Using SIESTA with PBE, runs for TaNbO4 (Cmmm) at different values of pressure are made until the lattice parameter a comes within 0.004 Å of 6.978 Å. Available settings for the runs: 0, 2.5, 5 and 10 GPa, and no others.

First run at 0 GPa: 7.024 Å.

Result too high at this point. It is known that pressure usually shortens the lattice parameters. Following that, 5 GPa was tried and gave 6.981 Å.

This meets the tolerance. Search finished.